# Minimum direct gap of Si2GeSnO8 (Cmmm) as a function of pressure

Search log for Si2GeSnO8 (Cmmm): which pressure gives a minimum direct gap of 3.01 eV, with a tolerance of 0.05 eV? Each point is a PBEsol calculation in GPAW. We can run at 0, 5, 10, 15 and 20 GPa, with nothing in between.

A first run is made at 0 GPa and gives 2.49 eV. Since the opening run already used the extreme setting and fell short, the search can only move one way from here. Running 5 GPa next: 2.74 eV. Fitting a straight line to the last pair of runs points to about 10.4 GPa. At 10 GPa, the nearest setting on offer, the result is 2.98 eV. This meets the tolerance. Search finished.